### Finding the pressure that gives CoPtW2 (Pmm2) the right Fermi velocity

At what pressure does CoPtW2 (Pmm2) arrive at a Fermi velocity of 4.83 ×10⁵ m/s, give or take 0.01 ×10⁵ m/s? The search below answers this with r2SCAN calculations in GPAW 26.7.0. Because runs can only be performed at 0, 2, 4 and 8 GPa, the question comes down to choosing among these settings.

The search begins at 8 GPa, where the result is 5.03 ×10⁵ m/s. The search began at the edge of the range, where the result turned out too high. That narrowed the options to settings on one side only, and the following run, with 2 GPa, gives 4.88 ×10⁵ m/s. A linear estimate from the last two runs points to roughly 0.0 GPa, so the next run uses the nearest available setting, 0 GPa, and yields 4.83 ×10⁵ m/s. That is within the tolerance, so the search ends there, after three runs.

The following table brings all of the runs together, keeping the order in which they were done.

```
pressure (GPa)  mean Fermi velocity (×10⁵ m/s)
8                                         5.03
2                                         4.88
0                                         4.83
```